# A target change in volume per atom among oxygen-doped crystals

Among 11 oxygen-doped crystals, find one with a change in volume per atom of 0.527 % to within 0.090 %. Each candidate needs its own PBEsol calculation in Quantum ESPRESSO.

The table shows the distance to the site's neighbours for every candidate, taken from earlier calculations.

```json
[
  {"candidate": "WMoN2", "crystal structure": "P6_3/mmc", "defect": "O-doped, cell of 32 atoms", "mean distance to neighbours (Å)": 2.2284},
  {"candidate": "HfNbCN", "crystal structure": "P3m1", "defect": "O-doped, cell of 36 atoms", "mean distance to neighbours (Å)": 2.2937},
  {"candidate": "AgCl", "crystal structure": "R-3m", "defect": "O-doped, +2.4% biaxial strain in the (111) plane, cell of 32 atoms", "mean distance to neighbours (Å)": 2.4265},
  {"candidate": "V2N", "crystal structure": "P-31m", "defect": "O-doped, cell of 27 atoms", "mean distance to neighbours (Å)": 1.9955},
  {"candidate": "KCl", "crystal structure": "rock salt", "defect": "O-doped, cell of 32 atoms", "mean distance to neighbours (Å)": 2.9413},
  {"candidate": "Hf4CN2", "crystal structure": "I-4m2", "defect": "O-doped, cell of 35 atoms", "mean distance to neighbours (Å)": 2.3144},
  {"candidate": "Ba3NaN", "crystal structure": "P6_3/mmc", "defect": "O-doped, cell of 30 atoms", "mean distance to neighbours (Å)": 2.7148},
  {"candidate": "Sn3N4", "crystal structure": "P6_3/m", "defect": "O-doped, cell of 28 atoms", "mean distance to neighbours (Å)": 2.0888},
  {"candidate": "Si3N4", "crystal structure": "I-43d", "defect": "O-doped, cell of 28 atoms", "mean distance to neighbours (Å)": 1.8203},
  {"candidate": "ZrMoN2", "crystal structure": "P-6m2", "defect": "O-doped, cell of 36 atoms", "mean distance to neighbours (Å)": 2.3960},
  {"candidate": "TaNbN", "crystal structure": "P31m", "defect": "O-doped, cell of 27 atoms", "mean distance to neighbours (Å)": 2.1810}
]
```

Among oxygen-doped crystals, a larger distance to the site's neighbours mostly goes with a smaller change in volume per atom. We use this to choose the next candidate.

The first candidate is O-doped AgCl. Its change in volume per atom comes out at −1.486 %.

That is too low. So we pick a crystal with a smaller distance to the site's neighbours: O-doped V2N, whose distance to the site's neighbours is 1.9955 Å. It gives 0.180 %.

A straight line through the last two results puts the target at a distance to the site's neighbours of about 1.9057 Å. Of the candidates left, O-doped Si3N4 comes nearest, at 1.8203 Å, and it gave 0.778 %.

After three runs, the search stops without finding the crystal. The results and the guiding rule point to a distance to the site's neighbours between 1.8203 Å and 1.9955 Å. No candidate left untried lies in that interval. The nearest was O-doped Si3N4, with 0.778 %.